Finding the shear strain between [11-20] and [1-100] that gives KNbO3 (R3m) a chosen band gap

The task is to find the shear strain between [11-20] and [1-100] at which KNbO3 (R3m) has a band gap of 3.87 eV, give or take 0.01 eV. We use HSE06 in the unnamed plane-wave code and try one setting after another. Only 0, +0.75, +1.5 and +2.25 % are available as settings for the runs, and any answer must be chosen from among them.

To get started, we calculate at +1.5 % and obtain 3.83 eV.

The value is below the target. Since one run does not show the direction, we try +0.75 % next and get 3.87 eV. The result lies within the tolerance, which means the search is finished. Reaching 3.87 eV took two runs.